Finding the strain along [1-100] under uniaxial stress that gives Cd6Te4SeS (P3) the wanted volume per atom

At what strain along [1-100] under uniaxial stress does the volume per atom of Cd6Te4SeS (P3) come to 31.479 Å³, within 0.030 Å³? This is settled by calculations with LAMMPS 22 Jul 2025 using Stillinger-Weber. Only the settings -2.4, -1.2, 0, +1.2 and +2.4 % are accessible to the calculations, which restricts the comparison to these points.

At 0 %, the initial calculation yields 31.213 Å³. The result so far was too low, and since stretching a crystal usually gives it more volume, the next run used +1.2 %, which gave 31.378 Å³.

Drawing a straight line through the last two points suggests roughly +1.9 %, so the run is made at the nearest setting, +2.4 %, which yields 31.546 Å³. The target of 31.479 Å³ falls between the results for +1.2 % and +2.4 %, two neighbouring settings, and since neither is within the tolerance, the search concluded without a match. The closest result is that of +2.4 %, at 31.546 Å³, while a straight line between the two points meets the target at about +1.9 %.